Selecting from crystals that contain yttrium by density of states near the Fermi level

Which of 12 crystals that contain yttrium reaches a density of states near the Fermi level of 0.831 states/eV per atom, within 0.030 states/eV per atom? To answer this, the density of states near the Fermi level is computed with r2SCAN in the unnamed plane-wave code for one candidate at a time. A prior relaxation with PBEsol provided the crystal structures on which these calculations are based.

Each candidate's mean atomic mass is already known and serves as a guide. The values are listed below.

```
candidate	structure	mean atomic mass (u)
YPt5	P6/mmm	177.38
YCu5	P6/mmm	67.77
LaYAl6	P-6m2	48.71
Y2Al3SiSn	Cm	57.94
Y2CrCoO6	P-6m2	38.47
GdY5	Amm2	100.30
YGa2	P6/mmm	76.12
Y3Hf3CoHg2	Amm2	140.26
Y2Mn2AlSb	Amm2	72.74
YMn2GeC	Cmcm	56.68
YCo2Pb2	I4/mmm	124.23
YTe	WC type	108.25
```

The choice is guided by earlier results for crystals that contain yttrium, where the density of states near the Fermi level is mostly higher when the mean atomic mass is higher.

The first calculation, for YMn2GeC, yields 0.413 states/eV per atom. The result falls short of the target, so the search moves to YTe, whose mean atomic mass of 108.25 u is higher. It gives 1.285 states/eV per atom. A linear estimate based on the last two results points to a mean atomic mass of about 81.40 u, so YGa2, whose mean atomic mass of 76.12 u is nearest among those left, is calculated next. It gives 0.361 states/eV per atom. The linear estimate from the last two results is a mean atomic mass of about 92.46 u. Among those left, GdY5 lies closest (100.30 u) and gives 0.832 states/eV per atom. Since the result lies within the tolerance around the target of 0.831 states/eV per atom, this crystal is the one sought, and the search is complete.